**Reaching a wanted Fermi velocity in NiSi2 (fluorite): a scan of the pressure**

The question here is which pressure brings the Fermi velocity of NiSi2 (fluorite) to 6.482 ×10⁵ m/s within 0.020 ×10⁵ m/s. It is answered with PBEsol calculations in GPAW 26.7.0. The choice is limited to 0, 3, 6 and 9 GPa, because runs were possible only at these settings.

We start at 0 GPa, which gives 6.609 ×10⁵ m/s. With the first run at the limit of the range and its value too high, only the settings on the far side were left to try. 3 GPa came next and gave 6.481 ×10⁵ m/s. This is within the tolerance, so the search ended after two runs. An interpolation between the runs gives about 2.98 GPa as the setting for exactly 6.482 ×10⁵ m/s.